Calculations with r2SCAN, run in VASP 6.6.1, are used to find the strain along [001] under uniaxial stress that brings the minimum direct gap of CsPbBr3 (cubic perovskite) to 1.833 eV, allowing 0.020 eV either way. The choice is limited, as the calculations can be carried out only at -4.5, -3, -1.5 and 0 %.

The first run, at 0 %, gives 2.039 eV.

The search began at an extreme setting, and the result came out too high. That leaves settings on one side only. Trying −3 % next gives 1.842 eV. The result is within the tolerance, so the search finishes after two runs.